### Selecting one of the crystals that contain hafnium by Young's modulus

This section records a search among 14 crystals that contain hafnium for one with a Young's modulus of 47.54 GPa, within 6.00 GPa. Each candidate was calculated in turn with PET-OMat-S+D3(BJ) in UPET.

Earlier calculations give the volume per atom of all candidates, as listed below.

```json
[
  {"candidate": "HfPt2Se5S", "structure": "Cm", "volume per atom (Å³)": 21.370},
  {"candidate": "Hf2Se3S", "structure": "P3m1", "volume per atom (Å³)": 23.597},
  {"candidate": "Hf5GeN8", "structure": "R-3m", "volume per atom (Å³)": 12.668},
  {"candidate": "HfSO", "structure": "P2_13", "volume per atom (Å³)": 15.020},
  {"candidate": "HfSnS4", "structure": "P-3m1", "volume per atom (Å³)": 22.075},
  {"candidate": "HfTiCl8", "structure": "P2", "volume per atom (Å³)": 26.172},
  {"candidate": "HfSiC2", "structure": "P3m1", "volume per atom (Å³)": 12.974},
  {"candidate": "Hf3Si6Ge3N16", "structure": "P1", "volume per atom (Å³)": 12.304},
  {"candidate": "ZrHfN2Cl2", "structure": "C2/m", "volume per atom (Å³)": 16.972},
  {"candidate": "HfSe2", "structure": "CdI2 type", "volume per atom (Å³)": 24.265},
  {"candidate": "Zr3HfSi4S4", "structure": "I4mm", "volume per atom (Å³)": 16.450},
  {"candidate": "HfSiC2", "structure": "R3m", "volume per atom (Å³)": 13.049},
  {"candidate": "ZrHfSe4", "structure": "P2/m", "volume per atom (Å³)": 24.323},
  {"candidate": "HfPtGe", "structure": "half-Heusler", "volume per atom (Å³)": 19.114}
]
```

For crystals that contain hafnium, earlier results indicate that a larger volume per atom mostly goes with a smaller value of Young's modulus, and I chose the candidates with this in mind.

For the first candidate, HfPtGe, the Young's modulus is 160.39 GPa.

Since the result is too high, the next candidate has a larger volume per atom. I chose HfTiCl8 (26.172 Å³), which gives 15.92 GPa.

The linear estimate from the last two results is a volume per atom of about 24.627 Å³. Among the remaining crystals, ZrHfSe4 with 24.323 Å³ is nearest, and its result is 70.07 GPa.

After three runs, the search ends without a match. From the results so far and the rule that guided the search, I expected the wanted crystal to have a volume per atom between 24.323 Å³ and 26.172 Å³, but none of the untried candidates falls in that range. The closest result was that of ZrHfSe4, at 70.07 GPa.